# Screening crystals that contain indium for a chosen band gap

Our task is to find, among 9 crystals that contain indium, a crystal whose band gap equals 1.82 eV within 0.07 eV. Calculations with HSEsol in VASP are carried out for one candidate at a time. Before these calculations, the structures were relaxed with a different method, r2SCAN.

Each candidate's mean atomic mass is known already, and the table below lists it.

```
candidate           mean atomic mass (u)
Al3GaInSb5 (Cm)                       87
In2CdSnO6 (P-6m2)                     56
VIn2PO8 (Amm2)                        37
AlGa2In3P6 (Cm)                       58
AlGa2In3Sb6 (Cm)                     103
YIn2N3 (C2/c)                         60
AlGa2In3As6 (Cm)                      80
AlGaInBiSb4 (Aem2)                   113
Ga2InSb2As (I-4m2)                    95
```

Among crystals that contain indium, a higher mean atomic mass has mostly gone together with a smaller band gap in earlier results. We use this tendency to choose among the candidates.

The first calculation, for VIn2PO8, yields a band gap of 4.50 eV. The value lies above the target, which points to a crystal with a higher mean atomic mass. For Al3GaInSb5, with 87 u, the result is 1.30 eV. From a linear estimate based on the last two results, the target should lie at a mean atomic mass of about 79 u. The nearest candidate left is AlGa2In3As6 (80 u), which gives 0.76 eV. The result for AlGa2In3As6 does not follow the expected tendency, moving away from the target. We conclude that the mean atomic mass is not all that counts and carry on. Since the value is too low, the next candidate should have a lower mean atomic mass. We choose YIn2N3 (60 u), which gives 1.78 eV. This crystal is therefore the one sought, and the search ends here.